Finding a crystal with a chosen work function among films that contain silicon

The search looks among 14 films that contain silicon for one with a work function of 4.736 eV, to within 0.040 eV. Candidates are calculated one after the other with PBE in VASP. Earlier calculations give the mean nearest-neighbour distance of each candidate, as listed below.

| candidate | crystal structure | film | mean nearest-neighbour distance (Å) |
|---|---|---|---|
| CaNi2Si2(100) | I4/mmm | 8.0 Å | 2.41 |
| PdPtSi2(100) | Pmn2_1 | 5.4 Å | 2.40 |
| NiPdSiGe(010) | Pmn2_1 | 11.5 Å | 2.38 |
| TiSi(001) | Pnma | 7.5 Å | 2.46 |
| ZrSi2(001) | Cmcm | 5.5 Å | 2.54 |
| WSiGe(010) | – | 8 Å, Ge at the surface | 2.59 |
| CaAl2Si2(11-20) | P-3m1 | 6.2 Å | 2.59 |
| CrMoSiGe(001) | P2_1 | 14.5 Å | 2.44 |
| GaMoSi(0001) | P3_212 | 8.8 Å | 2.57 |
| ZrHf2TaSi4(100) | – | 11 Å, Ta at the surface | 2.62 |
| BaCaSi4(11-20) | – | 8 Å, Ba at the surface | 2.63 |
| ZrTiSi2(100) | – | 8 Å, Ti at the surface | 2.51 |
| NiRuSi2(010) | Pmn2_1 | 5.5 Å | 2.33 |
| PtSi(001) | Pnma | 14.9 Å | 2.42 |

For films that contain silicon, earlier results suggest that the work function is mostly smaller where the mean nearest-neighbour distance is larger. The choice of candidates follows this trend.

The search starts with TiSi(001), whose work function comes out as 4.063 eV.

Since the value is too low, the search turns to a smaller mean nearest-neighbour distance, choosing NiRuSi2(010) (2.33 Å). It gives 4.833 eV.

Joining the last two results with a straight line points to a mean nearest-neighbour distance of roughly 2.35 Å. Of those left, NiPdSiGe(010), at 2.38 Å, is nearest. It gives 4.713 eV.

That matches the target of 4.736 eV, and the search stops with this crystal.